Which of these 15 crystals that contain tantalum has an effective hole mass of 2.42 mₑ, within 0.09 mₑ? We find out by calculating one candidate after another with PBEsol in VASP. Earlier calculations give the minimum direct gap for each candidate, as follows.

| candidate | structure | minimum direct gap (eV) |
|---|---|---|
| TaAlPt | half-Heusler | 0.55 |
| Li2TaCo3O8 | R-3m | 0.83 |
| TaBiO4 | Cmmm | 1.69 |
| TaPb2AsO6 | Amm2 | 1.39 |
| LuYTaNbO8 | P2 | 3.75 |
| ScTaSn2O6 | Pmm2 | 2.14 |
| TaInO4 | Cmmm | 2.44 |
| Y5ScTa2O14 | C2/m | 3.45 |
| KLiTaNbSe6 | R3 | 0.55 |
| Ta3SbO10 | Pmm2 | 1.89 |
| TaInPt | half-Heusler | 1.01 |
| YTaO4 | Cmmm | 2.70 |
| CaTa2O6 | P4_2/mnm | 2.64 |
| ScTaO4 | Cmmm | 2.54 |
| MgTaNbO6 | P-42_1m | 2.46 |

For crystals that contain tantalum, earlier results point one way: a larger minimum direct gap mostly comes with a larger effective hole mass. The choice of candidate follows this.

The first run, for MgTaNbO6, gives 1.97 mₑ.

Too low, so we go to a larger minimum direct gap: YTaO4 (2.70 eV), which gives 2.30 mₑ.

Below target. Next is Y5ScTa2O14, with a larger minimum direct gap of 3.45 eV. Result: 2.45 mₑ.

That fits, so the search stops with this crystal after three runs.